# Finding the biaxial strain in the (0001) plane that gives MgCdGeSnO6 (R3) the wanted mean nearest-neighbour distance

For MgCdGeSnO6 (R3), the aim was to find the biaxial strain in the (0001) plane at which the mean nearest-neighbour distance reaches 2.03 Å, to within 0.01 Å. The calculations were made with PET-OMat-S in UPET. The calculations can only be carried out at -3, -1.5, 0, +1.5 and +3 %, so the answer is limited to these settings.

At 0 %, the first calculation gave 2.00 Å. It is known that stretching a crystal usually moves its atoms apart. As the value was too low, the next run used +1.5 %, and the result was 2.01 Å. The last two runs, joined by a straight line, suggest about +4.5 %. At +3 %, the nearest setting available, the result was 2.03 Å. As this is within the tolerance, no further runs were needed. The search took three runs in total.